Goal: find the biaxial strain in the (0001) plane at which the band gap of Al3Ga5Se6S2 (P3m1) reaches 0.6 eV, within 0.1 eV. Calculated with PBE+D3(BJ) in VASP 6.6.1. Settings are limited to -1, 0, +1 and +2 %. Other values cannot be run.

Run 1, at 0 %, gives 1.0 eV. Too high. Probe at +2 % to find the direction. It gives 0.6 eV. This meets the target of 0.6 eV. Done after two runs.